Selecting a crystal from the crystals of four elements by its maximum zone-centre phonon frequency without LO shift

To find a crystal among 12 crystals of four elements with a maximum zone-centre phonon frequency without LO shift of 539.5 cm⁻¹ (within 30.0 cm⁻¹), candidates were calculated one after another at the PET-OMAD-S+D3(BJ) level using UPET 0.3.1.

Table entries below give the mean nearest-neighbour distance of each candidate as known from earlier calculations.

```
candidate    structure  mean nearest-neighbour distance (Å)
BaAlSiH           P3m1                               2.1237
K2Al2Se3S         P3m1                               2.4345
GaBiSO6           P312                               1.7868
WMoSe2S2            Pm                               2.4216
ZrSiGeN4            Pm                               1.8240
Y2Sc4GaN7         I4mm                               2.1719
NaAlSi2N4          I-4                               1.8197
Al2GaIn3Sb6         Cm                               2.6681
SrPbPI            Pmm2                               2.8362
CsKNiF6          F-43m                               2.0555
Zn5PbTe3Se3       P3m1                               2.5219
Zn2BeSeS2        I-4m2                               2.2288
```

The choice among the candidates is guided by earlier results for crystals of four elements, in which a larger mean nearest-neighbour distance mostly came with a lower maximum zone-centre phonon frequency without LO shift.

We began with WMoSe2S2, whose maximum zone-centre phonon frequency without LO shift comes out as 431.9 cm⁻¹. Being too low, this led us to a candidate with a smaller mean nearest-neighbour distance, namely Zn2BeSeS2 (2.2288 Å), for which the calculation gives 559.0 cm⁻¹. Since this lies within the tolerance, this crystal is the one that was looked for, and two runs were needed in all.